To identify a crystal with a surface energy of 0.97 J/m² (tolerance 0.03 J/m²) among 9 films that contain tin, PET-OMat-S calculations were run in UPET 0.3.1 for one candidate at a time. The mean nearest-neighbour distance of each candidate, known from earlier calculations, is listed below.

| candidate | crystal structure | film | mean nearest-neighbour distance (Å) |
|---|---|---|---|
| VSnO4(100) | Cmmm | 13.0 Å | 1.93 |
| NiCuAgSn(100) | Pmn2_1 | 6.7 Å | 2.65 |
| Sr2ZrSnO6(100) | P4/mbm | 11.6 Å | 2.14 |
| ZnNiSn2(11-20) | P-3m1 | 4.2 Å | 2.52 |
| Ni3Sn2Sb2(001) | C2/m | 15.5 Å | 2.55 |
| MgSn2Pb2Se5(010) | Imm2 | 12.0 Å | 2.79 |
| Cu3AuSn4(010) | C2/m | 6.4 Å | 2.63 |
| SnSb(001) | rock salt | 6.2 Å | 2.94 |
| Sn4As3(10-11) | R-3m | 10.7 Å | 2.76 |

For films that contain tin, previous results indicated that a larger mean nearest-neighbour distance was mostly accompanied by a lower surface energy. This trend was used to choose the next candidate.

1. The initial candidate, ZnNiSn2(11-20), gave a surface energy of 0.74 J/m².
2. The next candidate, Sr2ZrSnO6(100), was chosen for its smaller mean nearest-neighbour distance of 2.14 Å, because the previous value was too low. It gave 0.99 J/m².

This crystal met the requirement, and the search ended after two runs.